This search targets a lattice parameter c of 3.2889 Å, within 0.0030 Å, for FeF2 (rutile), varying the pressure. All runs use PBE in the unnamed code. Runs can be performed at 0, 5, 10 and 15 GPa, and at no other setting.

A first calculation at 0 GPa gives 3.3547 Å. It is known that pressure usually shortens the lattice parameters. As the value was too high, the search moved to 5 GPa, and the result was 3.3247 Å. A linear estimate based on the last two runs points to about 11.0 GPa, and the nearest available setting, 10 GPa, yields 3.3036 Å. The linear estimate from the last two runs is about 13.5 GPa. The run is made at 15 GPa, the nearest available setting, and gives 3.2871 Å. This meets the target within the tolerance. In total, four runs were needed.